Using LAMMPS 22 Jul 2025 at the Tersoff level, we search for the biaxial strain in the (0001) plane at which Si3Ge5 (P3m1) attains a volume per atom of 22.005 Å³, to within 0.060 Å³. The settings considered here are limited to -1.2, 0, +1.2 and +2.4 %.

An initial run at 0 % yields 21.602 Å³. The present value is too low. Because stretching a crystal usually gives it more volume, the appropriate next setting is +1.2 %, and this yields 22.011 Å³. This value meets the target within the tolerance, and no further calculations are required. Interpolating between the calculated points, the target of 22.005 Å³ itself would be attained at about +1.18 %.